### Locating the biaxial strain in the (001) plane that yields a desired band gap for SiGeN2O (Cm)

The aim is a band gap of 3.760 eV (tolerance 0.040 eV) for SiGeN2O (Cm), to be reached by varying the biaxial strain in the (001) plane. Calculations use LDA in Quantum ESPRESSO. Only the settings -1.5, 0, +1.5 and +3 % are admissible for the calculations.

At 0 %, the initial calculation yields 3.685 eV. The value is too low. To learn which way to move, a second run at +1.5 % is made, giving 3.524 eV. The wrong direction was taken, so the next run lies on the other side, at −1.5 %. It gives 3.861 eV. Neither −1.5 % nor 0 %, which are neighbours in the set of available settings, reaches the target of 3.760 eV within the tolerance, although their results lie on opposite sides of it. 0 % gives the closest value, 3.685 eV. A linear estimate places the target at roughly −0.6 %.

All runs described above are listed below in the order performed.

| strain (%) | band gap (eV) |
|---|---|
| 0 | 3.685 |
| 1.5 | 3.524 |
| −1.5 | 3.861 |